Locating a desired effective hole mass among crystals of three elements

We sought, among 12 crystals of three elements, one with an effective hole mass of 0.871 mₑ, within 0.070 mₑ. The effective hole mass was calculated for one candidate at a time, using SCAN in GPAW 26.7.0. The crystal structures used here had previously been relaxed with PBE. For each candidate, the table below lists the band gap from earlier calculations.

| candidate | band gap (eV) |
|---|---|
| LiNbO3 (R-3c) | 2.991 |
| AlAgTe2 (I-42d) | 1.364 |
| MgHg3S4 (Amm2) | 0.411 |
| Al5GaN6 (P31m) | 4.239 |
| SrMg2P2 (P-3m1) | 1.846 |
| YCoO3 (R3c) | 1.345 |
| SrMg2As2 (P-3m1) | 1.746 |
| In2HgS4 (spinel) | 0.697 |
| HfGeO4 (Cmmm) | 1.952 |
| SrMg2Bi2 (P-3m1) | 0.669 |
| HfSnO4 (Cmmm) | 2.737 |
| Ga3AlAs4 (Pm) | 0.674 |

In earlier results for crystals of three elements, those with a larger band gap were mostly found to have a larger effective hole mass, and the candidates were selected accordingly.

Starting with YCoO3, we obtain an effective hole mass of 2.291 mₑ.

Being too high, the value calls for a smaller band gap. For MgHg3S4, with 0.411 eV, the result is 0.156 mₑ.

From the last two results, a straight line meets the target at a band gap of roughly 0.724 eV. Among those left, In2HgS4 is nearest with 0.697 eV, and its result is 0.860 mₑ.

The search among crystals stopped here, with the sought crystal identified after three runs.